The aim of this series is to determine at which pressure the volume per atom of Hf2TiMoO8 (Pmm2) reaches 9.8 Å³, within 0.1 Å³. Calculations with r2SCAN in VASP are used to answer this. It should be noted that results can be obtained only at 0, 4, 8 and 16 GPa.

The initial run was made at 0 GPa and produced 10.4 Å³. The value obtained so far is too high. Since pressure lowers the volume per atom, the next run was made at 8 GPa, which gives 10.1 Å³. A linear estimate from the last two results places the target at about 16.0 GPa. The run was made at 16 GPa, the closest setting available, and yielded 9.8 Å³. The result is within the tolerance, so no further runs are required.